This search looks for the pressure that gives Si (Pm-3m) a volume per atom of 15.491 Å³. The tolerance is 0.060 Å³. Each run uses PBE in VASP. Only 0, 2.5, 5 and 10 GPa can be used. Other settings are not available for runs.

The first run is at 0 GPa. It gives 16.185 Å³.

The value so far is too high. It is known that pressure lowers the volume per atom. The next setting is therefore 5 GPa. It gives 15.489 Å³.

The target is met. The search ends here, after two runs.

Exactly 15.491 Å³ would lie at about 4.99 GPa. This follows from interpolation between the runs.